I tried to determine the biaxial strain in the (100) plane at which Mn2CoNi (Pmmm) reaches a density of 8.11 g/cm³, allowing a deviation of 0.01 g/cm³. All runs were done with MEAM in LAMMPS. I could only run the calculations at 0, +0.75, +1.5 and +2.25 %.

At 0 %, where I began, the value came out as 8.18 g/cm³. The value so far was too high. Since stretching a crystal usually lowers its density, I moved to +1.5 %, which gave 8.04 g/cm³. I drew a straight line through my last two results, which crosses the target near +0.75 %. The nearest setting available was +0.75 %, giving 8.11 g/cm³. Since this lies within the tolerance, I took it as the final result and stopped.